### Search among crystals that contain nitrogen for a wanted minimum direct gap

This search went through 15 crystals that contain nitrogen to find one with a minimum direct gap of 4.902 eV, within 0.200 eV, with the minimum direct gap obtained for each candidate in turn from G0W0@PBEsol calculations in VASP. The geometries came from an earlier relaxation with PBE. The following table lists the mean atomic mass, already known for each candidate.

| candidate | mean atomic mass (u) |
|---|---|
| Sc2InN3 (P-3m1) | 41.1 |
| ZnSiN2 (P3m1) | 30.4 |
| GaAlN2 (Pmn2_1) | 31.2 |
| AlGa2N3 (P-3m1) | 34.7 |
| Al2GaInN4 (P3m1) | 36.8 |
| InBN2 (P3m1) | 38.4 |
| GaAlN2 (P-4m2) | 31.2 |
| Ga3AlN4 (P3m1) | 36.5 |
| GaN (zinc blende) | 41.9 |
| GaAl3N4 (P-43m) | 25.8 |
| Y2ScInN4 (I-4m2) | 49.2 |
| AlN (wurtzite) | 20.5 |
| InBN2 (P-4m2) | 38.4 |
| Ca2NF (P-3m1) | 28.3 |
| SiGeN2O (P2_1) | 28.9 |

Previous results for crystals that contain nitrogen pointed to a smaller minimum direct gap in those with a higher mean atomic mass, and this served as the guide for the search. First, GaN was calculated, giving a minimum direct gap of 2.621 eV. With the result too low, we chose GaAlN2 (Pmn2_1), whose mean atomic mass of 31.2 u was lower. Its calculation gave 4.119 eV. A linear estimate from the last two results placed the target near a mean atomic mass of 25.6 u. The closest remaining candidate was GaAl3N4 (25.8 u), which gave 4.774 eV. With this result close enough to 4.902 eV, the search among the crystals was complete.